Calculations with PBE in GPAW 26.7.0 are used to find the pressure at which the density of states near the Fermi level of Fe2BiP (P-6m2) comes to 1.117 states/eV per atom, within 0.010 states/eV per atom. The available runs cover 0, 2.5, 5 and 7.5 GPa and nothing in between.

At 5 GPa, the first calculation yields 1.065 states/eV per atom. That is too low, and a single run does not show which way to go, so a second run follows at 7.5 GPa. It gives 1.025 states/eV per atom. Drawing a straight line through the last two points puts the target near 1.8 GPa. The closest setting we can use is 2.5 GPa, and it yields 1.119 states/eV per atom. The value meets the target of 1.117 states/eV per atom within the tolerance. The search is complete after three runs.

The following table collects each run described so far, from first to last.

```
pressure (GPa),DOS within 0.2 eV of the Fermi level (states/eV per atom)
5,1.065
7.5,1.025
2.5,1.119
```